**Choice of pressure for a target minimum direct gap of W3MoSe8 (P-6m2)**

The aim is to find the pressure at which the minimum direct gap of W3MoSe8 (P-6m2) reaches 1.55 eV, within 0.01 eV. Calculations with TASK in GPAW are used. Before the calculations, each structure was relaxed with PBE+D3(BJ). Results can be obtained for 0, 2, 4 and 8 GPa, but not for intermediate or other settings.

The first run, at 0 GPa, gives 1.43 eV. With the value of the first run too low at the extreme setting, the search can proceed in one direction only. It continues with 4 GPa, giving 1.55 eV. The result meets the target of 1.55 eV within tolerance, so the search stops here, after two runs.